We look for the share of Te replaced by Sb at which the distance to the site's neighbours of Te (P3_221) equals 2.945 Å, allowing a tolerance of 0.002 Å. The answer comes from calculations with PBE+D3 in CP2K. The runs were limited to 0, 3.7, 5.56 and 11.11 %, and any answer has to be chosen from among these settings.

At 3.7 %, the starting point, the result is 2.951 Å.

Too high so far. A second point is needed to see the direction, and the run at 0 % gives 2.945 Å. Since this lies within the tolerance, the search is finished.